### Matching a wanted elastic constant C44 within crystals that contain aluminium

Among 12 crystals that contain aluminium, one is sought whose elastic constant C44 is 167.6 GPa within 5.0 GPa. Calculations with SevenNet-0 in SevenNet are run on one candidate after another. Earlier calculations give the volume per atom for each candidate:

| candidate | structure | volume per atom (Å³) |
|---|---|---|
| Al2TeC | R3m | 19.28 |
| ErMn2AlAs | I4mm | 16.52 |
| Ta3NbAl12 | Im-3m | 16.00 |
| VAlBi | P3_112 | 19.28 |
| ZrAlCuAg | P4mm | 16.70 |
| Sc2AlBiO6 | P-6m2 | 13.22 |
| MnAl4CoNi4 | P4mm | 11.94 |
| Sc2Al3GaN6 | P4mm | 9.76 |
| Al2Co | P-3m1 | 13.67 |
| AlGaSbAs | R3m | 26.99 |
| AlGa3In2N6 | P3m1 | 12.93 |
| Sc3AlN4 | P4/mmm | 10.81 |

The choice is guided by earlier results for crystals that contain aluminium. There, crystals with a larger volume per atom mostly had a lower elastic constant C44.

First up is Sc3AlN4, with an elastic constant C44 of 124.6 GPa.

The result is too low. We move to Sc2Al3GaN6, whose volume per atom is smaller at 9.76 Å³, and get 166.6 GPa.

Found it after two runs. The search ends.